For ZnO (rock salt), the share of Zn replaced by Cd is varied until the density is within 0.07 g/cm³ of 8.13 g/cm³. The runs use PBEsol in the unnamed code. Only the following settings can be computed: 0, 25, 50, 75 and 100 %.

At 100 %, the first calculation gives 8.26 g/cm³. The first run used the setting at one end of the range. Its value was too high. Only settings on one side are left, so 50 % is next. It gives 7.58 g/cm³. Runs at 50 % and 100 % lie on either side of the target, so 75 % is tried in between, giving 7.92 g/cm³. No setting meets the target. 75 % and 100 % are neighbouring settings whose results bracket 8.13 g/cm³, but neither lies within the tolerance. The closer one is 100 %, with 8.26 g/cm³. A straight line between the two results reaches 8.13 g/cm³ at about 90 %.